A target mean nearest-neighbour distance among crystals of three elements

vdW-DF-cx calculations in SIESTA are run on 11 crystals of three elements, one at a time, until one shows a mean nearest-neighbour distance of 2.555 Å within 0.040 Å. Known values of mean atomic mass for all candidates:

<table>
<tr><th>candidate</th><th>mean atomic mass (u)</th></tr>
<tr><td>TaSbS5 (Amm2)</td><td>66.14</td></tr>
<tr><td>TiAl2Ru (F-43m)</td><td>50.73</td></tr>
<tr><td>K5NaSe3 (P-62m)</td><td>50.60</td></tr>
<tr><td>ScCuSe2 (R-3m)</td><td>66.61</td></tr>
<tr><td>AlIn2Sb3 (C222_1)</td><td>103.65</td></tr>
<tr><td>LiNbO3 (P4mm)</td><td>29.57</td></tr>
<tr><td>TiGe2O6 (C222)</td><td>32.12</td></tr>
<tr><td>GaAgSe2 (P-4m2)</td><td>83.88</td></tr>
<tr><td>CaCdF4 (P4/mmm)</td><td>38.08</td></tr>
<tr><td>PtMoS4 (P2/m)</td><td>69.88</td></tr>
<tr><td>NaCdSb (P4/nmm)</td><td>85.72</td></tr>
</table>

The choice follows a trend from earlier results for crystals of three elements: where the mean atomic mass is higher, the mean nearest-neighbour distance is mostly larger as well. We begin with ScCuSe2. Its mean nearest-neighbour distance comes out as 2.386 Å. The value is too low. Moving to a higher mean atomic mass, we take GaAgSe2, whose mean atomic mass is 83.88 u, and obtain 2.506 Å. A straight line through the two latest results reaches the target at a mean atomic mass near 90.93 u. NaCdSb has the closest mean atomic mass of the remaining crystals, 85.72 u, and yields 3.053 Å. The search ends without a match. Based on the results so far and the rule guiding the search, the wanted crystal should have a mean atomic mass between 83.88 u and 85.72 u, but none of the untried candidates falls in that range. The closest result was that of GaAgSe2, at 2.506 Å.